## Finding a crystal with a chosen formation energy among crystals that contain tantalum

Which of 11 crystals that contain tantalum has a formation energy of −0.409 eV/atom, within 0.050 eV/atom? The formation energy is calculated for one candidate at a time with optB88-vdW in CP2K 2026.2. For each candidate, the mean nearest-neighbour distance is already known from earlier calculations:

| candidate | structure | mean nearest-neighbour distance (Å) |
|---|---|---|
| TaS2 | CdI2 type | 2.480 |
| TaSe2 | Pa-3 | 2.633 |
| TaPt2S6 | C2/m | 2.430 |
| Ta2ReW3 | Cmm2 | 2.732 |
| Ta4W5 | P-3m1 | 2.754 |
| HfTaN2 | P-3m1 | 2.251 |
| TiTa2MoS8 | Pmm2 | 2.451 |
| Ta3AlC | Pm-3m | 2.320 |
| TaMoTe2S2 | P3m1 | 2.577 |
| Ta2RuN3 | P-6 | 2.055 |
| Ta2NbW3 | Cmm2 | 2.764 |

In earlier results for crystals that contain tantalum, mean nearest-neighbour distance and formation energy have mostly risen together, a larger mean nearest-neighbour distance going with a higher formation energy. This helps decide which candidate to try.

Starting with TaMoTe2S2, the formation energy comes out at −0.668 eV/atom. Since the value is too low, the search turns to a larger mean nearest-neighbour distance, choosing Ta2ReW3 (2.732 Å). It gives −0.048 eV/atom. Joining the last two results with a straight line points to a mean nearest-neighbour distance of roughly 2.642 Å. Of those left, TaSe2, at 2.633 Å, is nearest. It gives −0.387 eV/atom. With this result the target is met, and the search among the crystals is complete.